**TiTa5Al2C4 (P3m1): finding the strain along [11-20] under uniaxial stress for a given density**

We seek the strain along [11-20] under uniaxial stress at which TiTa5Al2C4 (P3m1) has a density of 11.17 g/cm³ (tolerance 0.01 g/cm³). The density is calculated with PET-MAD-S 1.6, using UPET 0.3.1. The available settings are -2.4, -1.6, -0.8 and 0 %. Runs cannot be performed anywhere else.

Starting at 0 %, the calculation gives 11.13 g/cm³. At present the value is too low. It is known that stretching a crystal usually lowers its density, so the search moves to -1.6 %. This gives 11.20 g/cm³. Linearly, the target would lie at about -0.91 %. The closest setting available is -0.8 %. It gives 11.17 g/cm³. This falls within the tolerance, which ends the search.

Below is a summary of every run, listed in the order in which it was done.

| strain (%) | density (g/cm³) |
|---|---|
| 0 | 11.13 |
| -1.6 | 11.20 |
| -0.8 | 11.17 |